We calculate the mean nearest-neighbour distance of MgAl2GeC (P3m1) with r2SCAN in VASP 6.6.1 at several values of the pressure until it equals 2.267 Å within 0.002 Å. The search is restricted to the settings 0, 1.5, 3, 4.5 and 6 GPa.

A first run at 3 GPa yields 2.259 Å. Pressure usually brings the atoms closer together. With the value too low, the search moves to 1.5 GPa, which gives 2.267 Å. This matches 2.267 Å within the tolerance. The search ends after two runs.